The question was at which share of P replaced by As the volume per atom of SnP (rock salt) reached 22.70 Å³, within 0.10 Å³. It was answered with PBE+D3(BJ) calculations in CP2K. Runs were available for 0, 25, 50, 75 and 100 %, and only for these.

At 25 %, the starting point, the result was 22.07 Å³. The first value fell short of the target, and a second run at 75 % was needed to find the direction. It gave 23.29 Å³.

The straight line through the last two points crossed the target at about 51 %. At 50 %, the nearest setting, the result was 22.69 Å³. The result lay within the tolerance of the target, so no further runs were made.